### Which biaxial strain in the (110) plane gives PdSe2 (Pa-3) the wanted volume per atom

The question was at which biaxial strain in the (110) plane the volume per atom of PdSe2 (Pa-3) reached 20.004 Å³, within 0.020 Å³. We answered it with r2SCAN calculations in VASP 6.6.1. The available settings were -1.5, -0.75, 0, +0.75 and +1.5 %. No others could be used.

The search began at 0 %, which gave 20.222 Å³.

We had a value that was too high. The physics was clear: stretching a crystal usually gives it more volume. So -0.75 % came next. Its result was 20.112 Å³.

From the last two runs, a straight line gave about -1.49 %. We took -1.5 %, the closest available. It gave 20.011 Å³.

This lay within the tolerance of the target, so we stopped.